**Finding the pressure at which AgBr (rock salt) reaches a target mean nearest-neighbour distance**

This section seeks the pressure that brings the mean nearest-neighbour distance of AgBr (rock salt) to 2.858 Å, within 0.005 Å. The calculations are done with PBE in GPAW 26.7.0. Within this work, runs are possible at 0, 1.5, 3 and 6 GPa and at no other settings.

A first run is made at 0 GPa and gives 2.922 Å.

It is known that pressure usually brings the atoms closer together. With the present value too high, the next run therefore uses 3 GPa, which yields 2.860 Å. With this value inside the tolerance, the search is complete after two runs.